### Worked example: tuning the in-plane stress of FeNiPt (P3m1) through the biaxial strain in the (0001) plane

Using LAMMPS and EAM, we search for the biaxial strain in the (0001) plane at which FeNiPt (P3m1) reaches an in-plane stress of 5.47 GPa within 0.70 GPa. Calculations are available only at the following settings: -2, -1, +1 and +2 %.

The first run, at −2 %, gives −7.39 GPa. The value so far is too low. Because more stretching needs more tensile stress, the next setting should lie on the side this indicates, so we try +1 %. It gives 3.08 GPa.

Drawing a straight line through the last two points gives an estimate of about +1.7 %. We run the nearest setting, +2 %, and get 5.84 GPa. Here the result meets the target within the tolerance, and the search is complete after three runs.